The task: find among 8 crystals of four elements one whose minimum direct gap is 2.65 eV, within 0.20 eV. I worked through the candidates one at a time with HSE06 in the unnamed code. The structures themselves come from an earlier relaxation with r2SCAN. For every candidate, the mean atomic mass is already known:

```
candidate    structure  mean atomic mass (u)
Cs2LiSbI6        Fm-3m                   116
SrCaHf2O6        Fm-3m                    58
Ba2CaTi3O9       P-3m1                    40
Al2Ga2InAs5       Imm2                    68
Sc3GaInN5          R3m                    39
TaVMoO8             Cm                    41
CdAg2SiSe4       I-42m                    84
MgSc2GeO6       P2_1/c                    28
```

Earlier results offer a useful hint for crystals of four elements. Those with a higher mean atomic mass mostly have a smaller minimum direct gap, so I chose with that in mind.

I started with Ba2CaTi3O9, which gives 3.45 eV.

The value is too high, so the next candidate has a higher mean atomic mass: SrCaHf2O6, at 58 u, giving 5.34 eV.

That step with SrCaHf2O6 took me further from the target, which shows that the mean atomic mass is not everything. The search goes on. Since the value is too high, I chose Cs2LiSbI6, with a mean atomic mass of 116 u, which is higher. The result is 2.74 eV.

That value is what I was looking for, so the search ends with this crystal.